Screening crystals that contain aluminium for a given maximum zone-centre phonon frequency without LO shift

This section looks for a crystal among 12 crystals that contain aluminium whose maximum zone-centre phonon frequency without LO shift is 725 cm⁻¹, give or take 10 cm⁻¹. Candidates are calculated one by one with MACE-MPA-0 in MACE 0.3.16.

Earlier calculations give the volume per atom of each candidate, as listed below.

```
candidate	volume per atom (Å³)
ScZnAlC2 (P-4m2)	13.55
ScAl3O6 (P-3m1)	9.97
ScAlIn2N4 (I-4)	14.20
Sc2AlInO6 (R3)	11.36
TiAl2Mo (Pmmm)	15.50
Al4GaSb2As3 (I-4m2)	25.66
Al3NiPtIr (P4mm)	13.40
Ta2NbAl9 (C2/m)	15.31
Al4Sb3P (P-43m)	27.18
Al4Cu2W3 (C222)	14.50
Al4GaSb5 (Cm)	29.89
La3Al2Ga2Cl (Cm)	24.79
```

For crystals that contain aluminium, a larger volume per atom has mostly gone along with a lower maximum zone-centre phonon frequency without LO shift in earlier results. That trend guides which candidate to try. The first candidate is ScAlIn2N4, with a maximum zone-centre phonon frequency without LO shift of 626 cm⁻¹. Since the result is below the target, the next candidate should have a smaller volume per atom. We pick Sc2AlInO6 (11.36 Å³), which gives 634 cm⁻¹. With the result below the target, we try ScAl3O6, whose volume per atom of 9.97 Å³ is smaller. Its result is 732 cm⁻¹. This crystal fits the target of 725 cm⁻¹, which ends the search.